In this section, the share of Au replaced by Pt was sought at which the density of Au (fcc) reached 18.40 g/cm³ to within 0.10 g/cm³. The runs were made with PET-MAD-S 1.6 in UPET. No settings other than 0, 25, 50, 75 and 100 % could be used for the runs.

The value obtained in the first run, at 75 %, was 20.50 g/cm³. The value was too high. Since one run alone did not indicate the direction, a second one followed at 25 %, giving 19.03 g/cm³. A straight line through the last two runs reached the target at about 4 %. The nearest available setting was 0 %, which gave 18.36 g/cm³. This lay within the tolerance of the target, and the search ended there after three runs.